Among 12 films with (100) faces, a crystal with an ionisation energy of 5.12 eV (tolerance 0.10 eV) was sought. Each candidate was calculated in turn with PBE in SIESTA 5.4.2. The structures were not relaxed in these runs. They had been relaxed earlier with r2SCAN. The table below records the band gap of each candidate, as obtained in earlier calculations.

| candidate | crystal structure | film | band gap (eV) |
|---|---|---|---|
| BaZrO3(100) | I4/mcm | 11.9 Å | 3.497 |
| YSc4N5(100) | C2/m | 18.8 Å | 0.289 |
| HfTiO4(100) | Pmma | 3.9 Å | 2.724 |
| ZrGeO4(100) | Cmmm | 13.1 Å | 1.004 |
| Rb2SiI5Br(100) | I4mm | 15.8 Å | 0.421 |
| ScIn2N3(100) | Cmc2_1 | 5.3 Å | 0.840 |
| Zn5TeSe2S2(100) | Imm2 | 8.0 Å | 1.863 |
| CuSbS2(100) | Pnma | 12.0 Å | 0.274 |
| In3AsP2(100) | Imm2 | 8.4 Å | 1.303 |
| KHF2(100) | I4/mcm | 5.5 Å | 7.468 |
| Cs2S3(100) | Cmc2_1 | 7.6 Å | 1.812 |
| LaScAl2O6(100) | Imm2 | 8.0 Å | 3.059 |

The choice was guided by earlier results for films with (100) faces, among which a larger band gap mostly went with a higher ionisation energy.

A first calculation for Rb2SiI5Br(100) returned 5.39 eV. The value was above the target. CuSbS2(100) followed, with a smaller band gap of 0.274 eV, and yielded 5.08 eV. This crystal matched the requirement, and the search ended after two runs.